## Search over share of S replaced by Te for a prescribed mean nearest-neighbour distance in ZnHgSeS (P3m1)

Calculations with PBE in GPAW were used to find the share of S replaced by Te that brings the mean nearest-neighbour distance of ZnHgSeS (P3m1) to 2.477 Å within 0.010 Å. The computed settings are restricted to 0, 33.3, 66.7 and 100 %.

The first run, at 100 %, gives 2.641 Å. A value that is too high at the very end of the range leaves only the settings on one side to be tried, and the search accordingly moved to 33.3 %, where the result was 2.500 Å.

The target has not yet been reached in this direction. A run further on, at 0 %, gives 2.449 Å. The results at the neighbouring settings 0 % and 33.3 % enclose the target of 2.477 Å, and both miss it by more than the tolerance. The closest value, 2.500 Å, belongs to 33.3 %. Linear interpolation places the target near 18 %.